Task: among 12 crystals that contain zirconium, find one with a heat capacity at 300 K of 22.44 J/(K·mol of atoms) ± 0.20 J/(K·mol of atoms). Each candidate is calculated separately with PET-OMAD-S in UPET 0.3.1.

The candidates and their mean nearest-neighbour distances, as obtained in earlier calculations:

```
candidate	mean nearest-neighbour distance (Å)
ZrHf2B6 (R-3m)	2.0424
ZrMoSi (Pnma)	2.5824
ZrNi2Sn (Heusler)	2.6961
ZrOs2 (P6_3/mmc)	2.6965
ZrSi (Pnma)	2.5879
ZrZnIr2 (Heusler)	2.7123
ZrFe2Si2 (I4/mmm)	2.3606
ZrTe (WC type)	2.8965
ZrNb3C4 (Pm-3m)	2.2502
ZrTi2C3 (Immm)	2.1753
ZrAl (P4/mmm)	2.9757
ZrW2 (cubic Laves)	2.8348
```

In earlier results for crystals that contain zirconium, mean nearest-neighbour distances and heat capacities at 300 K mostly rise together: a larger mean nearest-neighbour distance, a higher heat capacity at 300 K. The selection follows this trend.

1. We start with ZrTe and obtain 24.06 J/(K·mol of atoms).
2. The value exceeds the target, so the next candidate has a smaller mean nearest-neighbour distance. ZrZnIr2, at 2.7123 Å, gives 24.09 J/(K·mol of atoms).
3. ZrZnIr2 breaks the rule of thumb: its result lies further from the target, so more than the mean nearest-neighbour distance plays a part. Since that is too high, ZrMoSi, with a smaller mean nearest-neighbour distance of 2.5824 Å, is next. Result: 22.39 J/(K·mol of atoms).

This crystal is the one sought, and the search ends here.